### Finding the biaxial strain in the (001) plane that gives ScAlN2 (P4/nmm) the wanted bulk modulus

Using Quantum ESPRESSO 7.5 with PBEsol, I searched for the biaxial strain in the (001) plane at which the bulk modulus of ScAlN2 (P4/nmm) comes to 213.3 GPa, within 2.0 GPa. The settings we could run are 0, +0.8, +1.6 and +2.4 %. Nothing in between was computed.

The first calculation, at 0 %, gives 223.5 GPa.

The value from the first run is too high, and that run used the end setting of the range. So the only settings worth trying are on the opposite side. With +0.8 % the result is 213.3 GPa.

Good enough. The search ends here, after two runs in total.